Tuning the lattice parameter a of Cs2PdC2 (P-3m1) by pressure

Which pressure gives Cs2PdC2 (P-3m1) a lattice parameter a of 5.536 Å, within 0.010 Å? Runs with PBE in GPAW 26.7.0 settle it. No setting other than 0, 0.5, 1 and 2 GPa can be run.

At 0 GPa, the first result is 5.741 Å. The current result is too high. Because pressure usually shortens the lattice parameters, the step goes to 0.5 GPa. It gives 5.682 Å. From a straight line through the last two points, the target lies at about 1.74 GPa. At 2 GPa, the nearest available setting, the run gives 5.540 Å. The result is close enough to 5.536 Å, and the search ends here.